A screen of crystals of space group Im-3m that contain oxygen for a given volume per atom

We look for a volume per atom of 11.64 Å³, within 0.20 Å³, among 13 crystals of space group Im-3m that contain oxygen. Each candidate is calculated separately. The method is PBEsol, the program VASP 6.6.1. The table gives the known mean atomic mass of each candidate.

```
candidate    mean atomic mass (u)
Na3W4O12                       52
LaY3Al4O12                     35
Ba4ZrTi3O12                    49
La3YFe4O12                     46
La3YAl4O12                     40
Ba3SrSn4O12                    58
K3W4O12                        55
Ba4Zr3HfO12                    60
La3YTi4O12                     44
LaAl4Bi3O12                    53
Ba4HfNb3O12                    60
LaSc3Al4O12                    29
Ca12Si3SnO4                    37
```

Earlier results for crystals of space group Im-3m that contain oxygen show a pattern. Those with a higher mean atomic mass mostly have a larger volume per atom. We use this to choose the next candidate.

1. Our first choice is Ba4ZrTi3O12. The calculated volume per atom is 13.15 Å³.
2. The value is above the target. Next comes La3YTi4O12, whose mean atomic mass is lower at 44 u. The result is 11.78 Å³.

The result for La3YTi4O12, 11.78 Å³, lies within the tolerance. We stop after two runs.